**The mean nearest-neighbour distance of Co2NiS4 (spinel) as a function of biaxial strain in the (001) plane**

The question here concerns Co2NiS4 (spinel): for what biaxial strain in the (001) plane is its mean nearest-neighbour distance equal to 2.1711 Å, within 0.0010 Å? I address it with r2SCAN, as implemented in VASP. The available data are limited to the settings -3, -2, -1 and 0 %.

The run at 0 %, with which I began, gives 2.1812 Å. It is known that stretching a crystal usually moves its atoms apart. With the current value too high, this points me towards -1 %, where the result is 2.1709 Å. This meets the target of 2.1711 Å: at -1 %, the value is 2.1709 Å. The search took two runs.